We run VASP with r2SCAN on Si7Sn (P3m1) and change the strain along [0001] under uniaxial stress until the mean nearest-neighbour distance lands on 2.400 Å, within 0.001 Å. We can only run calculations at 0, +1.2, +2.4 and +3.6 %, so those are the settings we have to work with.

We begin with 0 %, which gives 2.386 Å. Right now we are too low. Here the physics helps: stretching a crystal usually moves its atoms apart. That points us to +2.4 %, which gives 2.407 Å. If we draw a straight line through the last two points, it reaches the target near +1.6 %. We run the closest available setting, +1.2 %, and get 2.400 Å. That is within the tolerance, so we stop here after three runs.